## Exercise: choosing among crystals that contain silicon by Young's modulus

Task: search 10 crystals that contain silicon for a Young's modulus of 202.6 GPa within 7.0 GPa, running PET-OMAD-S in UPET for one candidate at a time.

Below, volume per atom for each candidate, taken from earlier calculations.

| candidate | structure | volume per atom (Å³) |
|---|---|---|
| Si5Sn3 | Pm | 24.890 |
| SiSn | P-6m2 | 26.885 |
| ZnRu2Si | P4/mmm | 12.694 |
| Si5Sn3 | R3m | 25.040 |
| SiGeSnN4 | I2_12_12_1 | 11.836 |
| SiSe2 | Cc | 26.790 |
| Si8GeC | Imm2 | 17.954 |
| Si5Ge | P3m1 | 20.413 |
| FeSi | P2_13 | 10.663 |
| MoSiC2 | P6_3mc | 11.442 |

Earlier results for crystals that contain silicon show volume per atom and Young's modulus mostly moving in opposite directions: a larger volume per atom, a lower Young's modulus. The next candidate is chosen accordingly.

Calculating SiSn first yields a Young's modulus of 75.8 GPa. To bring the value up, we choose a smaller volume per atom. Si8GeC has 17.954 Å³ and gives 143.5 GPa. This is too low, so a crystal with a smaller volume per atom comes next: SiGeSnN4, with a volume per atom of 11.836 Å³. It gives 199.2 GPa. This crystal meets the tolerance and ends the search.